## Exercise: the share of In replaced by Al that gives InSe (rock salt) a chosen volume per atom

Find the share of In replaced by Al at which InSe (rock salt) has a volume per atom of 24.88 Å³, within 0.30 Å³. The runs use MACE-MPA-0 in MACE 0.3.16. Runs are possible only at 0, 25, 50, 75 and 100 %.

The first run, at 0 %, gives 26.48 Å³. Too high already at the end setting: this leaves only the settings on one side. Trying 25 % next gives 24.83 Å³. Close enough to 24.88 Å³, within the tolerance. Done. To hit 24.88 Å³ exactly, interpolation between the runs suggests about 24.2 %.